Biaxial strain in the (001) plane required for a chosen mean nearest-neighbour distance in SnPb2SeS2 (Imm2)

At what biaxial strain in the (001) plane does the mean nearest-neighbour distance of SnPb2SeS2 (Imm2) reach 2.8731 Å, within 0.0030 Å? We answer this with PBEsol calculations in Quantum ESPRESSO. Only -3, -1.5, 0, +1.5 and +3 % can be used as settings for the runs.

The first run, at 0 %, gives 2.9157 Å. Because stretching a crystal usually moves its atoms apart, a result that is too high calls for a move towards -3 %. That run gives 2.8727 Å. That falls within the tolerance, which ends the search after two runs.